**Search among crystals that contain cadmium for a specified value of the effective hole mass**

Among 13 crystals that contain cadmium, the one with an effective hole mass of 0.650 mₑ, within 0.060 mₑ, is sought. The effective hole mass is calculated for one candidate at a time with mBJ in VASP. The crystal structures were relaxed beforehand with PBEsol. Earlier calculations provide the band gap of every candidate, as summarised in the table below.

```json
[
  {"candidate": "MgZn2Cd3O6", "structure": "Cm", "band gap (eV)": 2.18},
  {"candidate": "Mg3CdSe4", "structure": "P-43m", "band gap (eV)": 3.34},
  {"candidate": "MgCdHgS3", "structure": "P3m1", "band gap (eV)": 1.86},
  {"candidate": "ZnBe6CdO8", "structure": "Imm2", "band gap (eV)": 4.55},
  {"candidate": "CdPb3Se3S", "structure": "R3m", "band gap (eV)": 1.11},
  {"candidate": "MgCd2C3N6", "structure": "C2/m", "band gap (eV)": 4.06},
  {"candidate": "In2CdS4", "structure": "spinel", "band gap (eV)": 2.76},
  {"candidate": "Mg2ZnCdO4", "structure": "R-3m", "band gap (eV)": 3.42},
  {"candidate": "Zn2CdTeSe2", "structure": "P3m1", "band gap (eV)": 1.89},
  {"candidate": "TiCdH2O4", "structure": "Pm", "band gap (eV)": 3.48},
  {"candidate": "ZnCdC2O6", "structure": "R-3", "band gap (eV)": 5.84},
  {"candidate": "Cd2SeSO8", "structure": "Amm2", "band gap (eV)": 5.05},
  {"candidate": "Al3InCd2Se8", "structure": "C2", "band gap (eV)": 2.67}
]
```

The choice of the next candidate was guided by earlier results for crystals that contain cadmium, according to which the effective hole mass mostly rises with the band gap. The calculation for MgZn2Cd3O6, chosen as the first candidate, gives 1.037 mₑ. Since the value is too high, the search moves to a smaller band gap. For CdPb3Se3S, with 1.11 eV, 0.287 mₑ is obtained. From a linear estimate, a band gap of about 1.63 eV is expected to give the target. The calculation is therefore performed for MgCdHgS3 (1.86 eV), the closest remaining candidate, giving 0.593 mₑ. This is within the tolerance of the target, 0.650 mₑ, and this crystal is therefore identified as the one sought. The search ended after three runs.